Using TASK in GPAW, we look for a crystal with a band gap of 4.75 eV, within 0.20 eV, among 13 crystals that contain silicon. The candidates are calculated one by one. Before these calculations, all structures were relaxed with PBEsol. The following table gives the known mean atomic mass for each candidate.

```json
[
  {"candidate": "HfZn2SiO6", "structure": "R3", "mean atomic mass (u)": 43.33},
  {"candidate": "Si5Ge4Sn3", "structure": "P3m1", "mean atomic mass (u)": 65.59},
  {"candidate": "Si5Ge", "structure": "P3m1", "mean atomic mass (u)": 35.51},
  {"candidate": "SiO2", "structure": "I4_1/amd", "mean atomic mass (u)": 20.03},
  {"candidate": "SiGeO4", "structure": "Cmmm", "mean atomic mass (u)": 27.45},
  {"candidate": "ZrHfSiGeO8", "structure": "Pm", "mean atomic mass (u)": 41.54},
  {"candidate": "SiGeO4", "structure": "I4_1md", "mean atomic mass (u)": 27.45},
  {"candidate": "ZrSiO4", "structure": "Cmmm", "mean atomic mass (u)": 30.55},
  {"candidate": "Si4PbC5", "structure": "I-4m2", "mean atomic mass (u)": 37.96},
  {"candidate": "ZrSiGeSnO8", "structure": "Pm", "mean atomic mass (u)": 36.55},
  {"candidate": "Si3N4", "structure": "I-43d", "mean atomic mass (u)": 20.04},
  {"candidate": "SiGeSn2O8", "structure": "Pm", "mean atomic mass (u)": 38.84},
  {"candidate": "Li2HgSiTe3S", "structure": "Cm", "mean atomic mass (u)": 82.18}
]
```

Earlier results for crystals that contain silicon show that those with a higher mean atomic mass mostly have a smaller band gap. We use this to guide the choice. The first candidate is ZrSiGeSnO8, and its band gap comes out as 3.25 eV. Too low. Next is SiGeO4 (Cmmm), whose mean atomic mass is lower, at 27.45 u. Its result is 4.76 eV. That is close enough to the target of 4.75 eV, so the search ends with this crystal after two runs.